For YGaN2 (P-4m2) I look for the pressure that brings the mean nearest-neighbour distance to 2.042 Å, give or take 0.002 Å, using r2SCAN in VASP 6.6.1. My calculations are restricted to 0, 2.5, 5 and 7.5 GPa, so the answer has to come from those runs.

Starting point: 7.5 GPa, giving 2.038 Å. The last result is too low, and pressure usually brings the atoms closer together. I therefore chose 5 GPa as the next setting. Result: 2.049 Å. Search finished with no setting inside the tolerance. 5 GPa and 7.5 GPa sit next to each other and their results enclose 2.042 Å. The better of the two is 7.5 GPa, giving 2.038 Å. A straight line through both results crosses 2.042 Å at about 6.6 GPa.